**Progress on adjusting biaxial strain in the (0001) plane to bring the volume per atom of Al2GaN3 (P3m1) to a target value**

Using rSCAN in VASP, we search for the biaxial strain in the (0001) plane that brings the volume per atom of Al2GaN3 (P3m1) to 10.354 Å³, accepting any result within 0.030 Å³. Only the settings -3, -2, -1 and 0 % are available for runs.

Our first calculation was done at 0 %. It gives 10.712 Å³.

Our current value was too high. Physics helps here: stretching a crystal usually gives it more volume. That fixes the side of the next setting, -2 %, and the run there gave 10.366 Å³.

That meets the target of 10.354 Å³ within the tolerance, which ends the search after two runs.